Search among crystals of space group R-3c for a crystal with the wanted mean nearest-neighbour distance

The goal is a mean nearest-neighbour distance of 2.04 Å, with a tolerance of 0.02 Å. We go through 10 crystals of space group R-3c one at a time and calculate the mean nearest-neighbour distance with PET-OMat-S in UPET.

We already know the mean atomic mass of each candidate. The values follow.

```
candidate  mean atomic mass (u)
ZnCO3                      25.1
LaGaO3                     51.3
YCrO3                      37.8
LaFeO3                     48.6
CaCO3                      20.0
CaGeO3                     32.1
Bi2O3                      93.2
AlH3                        7.5
CaSiO3                     23.2
VBO3                       21.9
```

Among crystals of space group R-3c, a higher mean atomic mass mostly goes with a larger mean nearest-neighbour distance, according to earlier results. The search uses this to choose among the candidates.

The first candidate is CaGeO3, with a mean nearest-neighbour distance of 1.85 Å. The result lies below the target. We move to a higher mean atomic mass and take LaFeO3 (48.6 u), which yields 2.10 Å. Since the value is too high, the next choice is YCrO3, with a lower mean atomic mass of 37.8 u. The calculation returns 2.04 Å. The search therefore ends with this crystal as the one sought.